Screening of films that contain vanadium by surface energy

Which of 16 films that contain vanadium has a surface energy of 3.39 J/m², within 0.10 J/m²? The surface energy is calculated with PBEsol in VASP, one candidate at a time.

For reference, the mean nearest-neighbour distance of each candidate, known from previous calculations, is tabulated here.

| candidate | crystal structure | film | mean nearest-neighbour distance (Å) |
|---|---|---|---|
| Ta2VC3(010) | Immm | 4.4 Å | 2.0908 |
| Ta4VC5(010) | Immm | 6.6 Å | 2.1197 |
| TaVO4(100) | Cmmm | 13.1 Å | 1.9131 |
| CaV2O6(110) | C2/m | 6.8 Å | 1.7515 |
| VWN2(100) | Imm2 | 8.4 Å | 2.0449 |
| TiVO4(100) | P-42_1m | 6.8 Å | 1.8234 |
| VWCN(11-20) | R3m | 4.5 Å | 1.9938 |
| ZrVN2(10-10) | R-3m | 5.4 Å | 2.0020 |
| ZrV2N3(10-10) | P-3m1 | 7.8 Å | 1.9661 |
| HfVO4(010) | Cmmm | 13.2 Å | 1.9217 |
| TaVN2(100) | Imm2 | 4.3 Å | 2.0128 |
| VCoSi(100) | Pnma | 8.9 Å | 2.3073 |
| YVO4(110) | I4_1/amd | 5.0 Å | 1.7974 |
| VPt3(111) | Cu3Au type | 6.7 Å | 2.6713 |
| NbVN2(11-20) | P-6m2 | 7.2 Å | 1.9994 |
| VO2(100) | rutile | 11.4 Å | 1.8437 |

The selection was guided by earlier results for films that contain vanadium, according to which those with a larger mean nearest-neighbour distance mostly have a higher surface energy. TiVO4(100) is calculated first: 0.80 J/m². This is too low, so a crystal with a larger mean nearest-neighbour distance is taken next: VCoSi(100), with 2.3073 Å. It gives 3.46 J/m². This crystal is the one sought, and the search ends here.